The question addressed is at which pressure the mean nearest-neighbour distance of YCoIr4 (Cmmm) comes to 2.568 Å, within 0.001 Å. It is answered with PBEsol calculations in CP2K 2026.2. Runs are restricted to 0, 2.5, 5 and 10 GPa.

A value of 2.540 Å results from the initial run at 10 GPa. Because pressure usually brings the atoms closer together, and the value so far is too low, the search was moved to 5 GPa. A value of 2.554 Å was found. From a straight line through the two most recent results, the target is expected near 0.0 GPa. At 0 GPa, the closest available setting, 2.568 Å is obtained. The tolerance is met, and the search is concluded after three runs.

All runs described above are listed below in the order in which they were made.

| pressure (GPa) | mean nearest-neighbour distance (Å) |
|---|---|
| 10 | 2.540 |
| 5 | 2.554 |
| 0 | 2.568 |